A survey of crystals of space group C2 that contain sulfur in pursuit of a target mean nearest-neighbour distance

One at a time, 13 crystals of space group C2 that contain sulfur are examined with PBEsol in VASP to find a crystal whose mean nearest-neighbour distance comes to 2.0851 Å, within 0.0020 Å.

For each candidate, the mean atomic mass is available in advance, as shown here.

| candidate | mean atomic mass (u) |
|---|---|
| K2Hg3Si2S8 | 66.17 |
| ZnGa2Se2S2 | 60.98 |
| AlGaCu2Se2S2 | 55.73 |
| Fe2Cu2Te3S | 81.71 |
| GeSn3S8 | 57.10 |
| Nb2ZnCdS7 | 53.46 |
| AlGa3Cd2S8 | 51.25 |
| Ag4SiGePb2S8 | 75.19 |
| Al3GaCd2S8 | 45.14 |
| Ga2Cu2SeS3 | 55.21 |
| In4Cu3AgS8 | 63.39 |
| In2Ag2Te3S | 107.53 |
| AlGaP2S8 | 34.59 |

In crystals of space group C2 that contain sulfur, as earlier calculations show, a higher mean atomic mass mostly coincides with a larger mean nearest-neighbour distance. The search takes this tendency as its guide. The first candidate is Fe2Cu2Te3S, whose mean nearest-neighbour distance comes out as 2.3068 Å. Since the value is too high, the next candidate should have a lower mean atomic mass. Al3GaCd2S8, with 45.14 u, gives 2.3008 Å. The result exceeds the target, and the search turns to a lower mean atomic mass. The choice is AlGaP2S8, at 34.59 u, which yields 2.0858 Å. This crystal is therefore the one sought, and the search ends here.